Sought: the strain along [010] under uniaxial stress that brings the minimum direct gap of Li8SiGeO8 (Amm2) to 7.885 eV, within 0.010 eV. Each run uses GLLB-SC in GPAW. The crystal structures were relaxed beforehand with PBEsol. The available settings are -1.6, -0.8, 0, +0.8 and +1.6 %. No other setting can be run.

First, 0 %: the run gives 7.951 eV. The value is too high. One run gives no direction, so the next run is at -0.8 %, giving 8.015 eV. The last two runs, joined by a straight line, point to about +0.82 %. At +0.8 %, the nearest available setting, the result is 7.884 eV. Since the result is within the tolerance, the search ends.